## Tuning the minimum direct gap of Ga3As2P (P3m1): a search over biaxial strain in the (0001) plane

At which biaxial strain in the (0001) plane does the minimum direct gap of Ga3As2P (P3m1) come to 1.91 eV, within 0.02 eV? Calculations with PBE0@PBE, run in GPAW, are used to find out. The geometries come from an earlier relaxation with PBE. Results can only be obtained for 0, +0.5, +1 and +1.5 %.

At 0 %, the first calculation gives 1.99 eV. A value above the target from the first run, taken at an end of the range, leaves only one direction open. Next in that direction is +1 %, with a result of 1.79 eV. On a linear estimate from the two latest runs, the target lies near +0.40 %. The nearest setting is +0.5 %, giving 1.90 eV. That is close enough to the target of 1.91 eV, and the search stops after three runs.